# Selecting from crystals that contain nitrogen by longitudinal speed of sound

The target is a longitudinal speed of sound of 2.33 km/s, with a tolerance of 0.30 km/s. We compute candidates from 9 crystals that contain nitrogen one after the other, using rVV10 in the unnamed code. Earlier calculations give the volume per atom for every candidate, as the following table shows.

\begin{tabular}{lrr}
\hline
candidate & structure & volume per atom (Å³) \\
\hline
CuH12C4N20Cl2 & P4nc & 10.095 \\
Cu2C2SN2O & Pm & 16.085 \\
TiN & rock salt & 9.765 \\
BN & wurtzite & 6.037 \\
ZnCdC2N4 & R-3m & 12.302 \\
ZrN & rock salt & 12.392 \\
ZnCdC2N4 & P-3m1 & 12.303 \\
ThN & rock salt & 17.744 \\
Ag2C2SN2O & Pm & 17.402 \\
\hline
\end{tabular}

Among crystals that contain nitrogen, a larger volume per atom has mostly gone together with a lower longitudinal speed of sound in earlier results, and the search makes use of this.

We begin with ZnCdC2N4 (R-3m) and find 5.43 km/s. To lower the result, we pick Ag2C2SN2O, whose volume per atom is larger at 17.402 Å³. The calculation gives 2.43 km/s. The value meets the target of 2.33 km/s within the tolerance, so this crystal is the one we want.